For Sn (diamond), which biaxial strain in the (001) plane brings the volume per atom to 35.24 Å³, within 0.05 Å³? Each trial is a PBEsol calculation in VASP. The available settings are -1.5, -0.75, 0, +0.75 and +1.5 %. There are no runs at any other setting.

Starting point: 0 %, which gives 34.96 Å³.
We know that stretching a crystal usually gives it more volume. With the current value too low, that points to +0.75 %, and the run there gives 35.21 Å³.
This lies within the tolerance of the target, and the search is done.